This search looks for the biaxial strain in the (0001) plane that brings the density of MnSnO3 (R-3) to 6.020 g/cm³ (tolerance 0.007 g/cm³). Calculations use PBE in VASP. The available settings are limited to -2.25, -1.5, -0.75 and 0 %, and the answer must be sought among these.

We started at 0 % and got 5.926 g/cm³. With the value too low and knowing that stretching a crystal usually lowers its density, we step over to −1.5 %. That run gives 6.016 g/cm³. That matches 6.020 g/cm³ within the tolerance. Search finished.